To find, among 10 crystals of space group Cmmm that contain silicon, the one with a Fermi velocity of 5.269 ×10⁵ m/s, within 0.050 ×10⁵ m/s, I calculated the candidates one by one using PBE in VASP. The table below lists the mean atomic mass of each candidate, which was already known.

| candidate | mean atomic mass (u) |
|---|---|
| ZrHfSi2 | 81.5 |
| NbVSi2 | 50.0 |
| HfSi | 103.3 |
| HfVSi2 | 71.4 |
| ZrSi | 59.7 |
| HfTaSi2 | 103.9 |
| TaNbSi2 | 82.5 |
| ZrTaSi2 | 82.1 |
| HfTiSi2 | 70.6 |
| TaVSi2 | 72.0 |

In earlier results for crystals of space group Cmmm that contain silicon, the ones with a higher mean atomic mass mostly have a higher Fermi velocity too, so I picked candidates with that in mind.

1. For HfVSi2, the first one I calculated, the result was 3.853 ×10⁵ m/s.
2. This was too low, which called for a higher mean atomic mass. I chose HfSi at 103.3 u, and the result was 5.008 ×10⁵ m/s.
3. Since the result was below the target, I moved to HfTaSi2, with a higher mean atomic mass of 103.9 u, and got 5.283 ×10⁵ m/s.

This time the result was 5.283 ×10⁵ m/s for HfTaSi2, close enough to 5.269 ×10⁵ m/s, and three runs had been enough.